**Minimum direct gap of Si (diamond) as a function of thickness of a hydrogen-capped film with (311) faces**

Task: find the thickness of a hydrogen-capped film with (311) faces that brings the minimum direct gap of Si (diamond) to 1.29 eV (tolerance 0.04 eV). Method: N12, program: VASP. Runs can be carried out at 6.6, 9.8, 13.1 and 16.4 Å and at no other setting.

The search begins at 9.8 Å, where the value is 1.59 eV. Too high, direction unknown. Second run at 6.6 Å: 2.02 eV.

Wrong direction. The next run, at 16.4 Å on the other side, gives 1.28 eV. The deviation from the target 1.29 eV is within the tolerance. The search ends here.